Here I determine the biaxial strain in the (001) plane at which Ti2IrMoSi4 (Pm) reaches a mean nearest-neighbour distance of 2.42 Å, within 0.01 Å, by calculation with PET-MAD-S 1.6 in UPET 0.3.1. Only the following settings can be computed: -4.5, -3, -1.5 and 0 %.

At 0 % I obtain 2.47 Å.

−3 % is the next setting I try, because the value is too high and stretching a crystal usually moves its atoms apart. It yields 2.42 Å. That is close enough to the target of 2.42 Å, and I stop.